This entry follows a search among 12 crystals of space group P3m1 that contain chlorine for a minimum optical phonon frequency of 51.8 cm⁻¹, to within 5.0 cm⁻¹. Each candidate was calculated in turn with PBE+D3(BJ) in VASP 6.6.1.

Earlier calculations give the following values of volume per atom for the candidates.

| candidate | volume per atom (Å³) |
|---|---|
| Bi2Te2ICl | 34.8 |
| Cd2BrCl3 | 25.9 |
| Sb2Te2ICl | 32.8 |
| As2Te2ICl | 28.5 |
| TaPbPCl | 22.5 |
| Zn2BrCl3 | 22.2 |
| NaInCl4 | 24.3 |
| ZrPCl | 22.9 |
| MgZnAsCl | 24.1 |
| Zn2PCl | 22.1 |
| TiAsCl | 20.4 |
| Mg2BrCl3 | 23.1 |

Within crystals of space group P3m1 that contain chlorine, the volume per atom and the minimum optical phonon frequency have mostly moved in opposite directions in earlier results: a larger volume per atom, a lower minimum optical phonon frequency. That helps decide where to look.

The search begins with As2Te2ICl, which gives 24.9 cm⁻¹. Below the target, so the search turns to a smaller volume per atom. For Cd2BrCl3, with a volume per atom of 25.9 Å³, the result is 23.9 cm⁻¹. Contrary to the rule of thumb, Cd2BrCl3 took the value further from the target. The volume per atom is evidently not the only factor, so the search carries on. Since the value is too low, the next candidate should have a smaller volume per atom. That is ZrPCl, at 22.9 Å³, and it yields 132.8 cm⁻¹. A linear estimate from the last two results points to a volume per atom near 25.1 Å³. The closest remaining candidate is NaInCl4, at 24.3 Å³, which yields 49.0 cm⁻¹. That settles it. This crystal is the one looked for, after four runs in total.